### A search among crystals that contain chlorine for a crystal with a given elastic constant C12

We look for a crystal among 11 crystals that contain chlorine whose elastic constant C12 is 33 GPa, to within 2 GPa. Each candidate is calculated separately with PET-OMat-S, using UPET 0.3.1.

For each candidate, the formation energy is known from previous calculations, as listed here.

\begin{tabular}{lr}
\hline
candidate & formation energy (eV/atom) \\
\hline
ScAlCl6 (R-3) & -1.91 \\
Al2PCl (R-3m) & -0.37 \\
Na3AuCl4 (I4/mmm) & -1.45 \\
Li4PCl (R-3m) & -1.03 \\
KAgCl2 (P-3m1) & -1.29 \\
Cs2KLiCl4 (P4mm) & -2.03 \\
Na4BN2Cl (P4/mmm) & -0.73 \\
K2CdCl4 (I4/mmm) & -1.74 \\
Li3AuCl4 (I4/mmm) & -1.44 \\
NaTiNCl (R3m) & -1.24 \\
BaHfCCl (R3m) & -0.86 \\
\hline
\end{tabular}

Among crystals that contain chlorine, a higher formation energy mostly goes with a higher elastic constant C12, as earlier results show. We use this to choose which candidate to calculate. For Na3AuCl4, the first candidate, the elastic constant C12 is 21 GPa. Too low. The next candidate should have a higher formation energy, so we take Li4PCl, whose formation energy is -1.03 eV/atom. Result: 14 GPa. Against expectation, the value for Li4PCl moved away from the target. We keep in mind that the formation energy is only a rough guide and carry on. We are below the target and go to a higher formation energy: the calculation for Al2PCl, with a formation energy of -0.37 eV/atom, yields 34 GPa. This value matches the target of 33 GPa, so the crystal is the one sought, and we stop here.